Out of 9 crystals of space group I4mm that contain ruthenium, we want the one with a density of 9.5 g/cm³ within 0.2 g/cm³. The density comes from PBE calculations in Quantum ESPRESSO, done candidate by candidate.

We have the mean atomic mass for all candidates in hand. Here it is.

```
candidate   mean atomic mass (u)
NiCu3Ru                     70.1
Co3NiRu                     67.3
NiRuSi3                     48.8
Al3NiRu                     48.1
RuMoS5                      51.0
CoPdRuSi6                   48.3
Al3RuW                      73.2
Ti2Cu3RuW2                  94.4
LaRuSi3                     64.8
```

For crystals of space group I4mm that contain ruthenium, earlier results show a density that is mostly higher where the mean atomic mass is higher. We let this guide which candidate to try.

First up is NiRuSi3, with a result of 6.4 g/cm³. Since we fell short, we look for a higher mean atomic mass. Co3NiRu, at 67.3 u, gives 9.5 g/cm³. The result lies within the tolerance, so this crystal is the one we wanted.